To identify which of 11 films that contain magnesium reaches an ionisation energy of 3.25 eV within 0.20 eV, the ionisation energy is calculated candidate by candidate with HSE06 as implemented in the unnamed code. The mean nearest-neighbour distance of each candidate, known from earlier calculations, is listed in the following table.

```
candidate           crystal structure    film  mean nearest-neighbour distance (Å)
Sr2MgSb2(110)                  Cmc2_1   9.2 Å                                2.959
Mg2Zn3TeSe4(11-20)                R3m   4.1 Å                                2.446
Mg2V2O7(110)                     C2/m  15.1 Å                                1.755
MgTiO3(11-20)                     R3c   7.6 Å                                1.864
Mg3N2(11-20)                     R-3c  10.8 Å                                2.046
BaMgF4(010)                    Cmc2_1  14.6 Å                                2.079
Mg6Se5S(010)                     C2/m  11.5 Å                                2.586
Mg2InCuS4(100)                  I-42m  14.0 Å                                2.394
Mg2SbN3(110)                   Cmc2_1   5.1 Å                                1.955
MgSn2Pb2Se5(010)                 Imm2  12.0 Å                                2.746
MgHgS2(010)                        Cm  10.3 Å                                2.436
```

Earlier results indicate that, within films that contain magnesium, the ionisation energy mostly falls as the mean nearest-neighbour distance rises: those with a larger mean nearest-neighbour distance have a lower ionisation energy. The search was directed on this basis.

1. Calculation of MgTiO3(11-20) as the first candidate yields 8.02 eV.
2. The result lies above the target. Accordingly, Sr2MgSb2(110), whose mean nearest-neighbour distance of 2.959 Å is larger, is calculated next and gives 3.36 eV.

This crystal is therefore the one that was sought, and the search was concluded after two runs.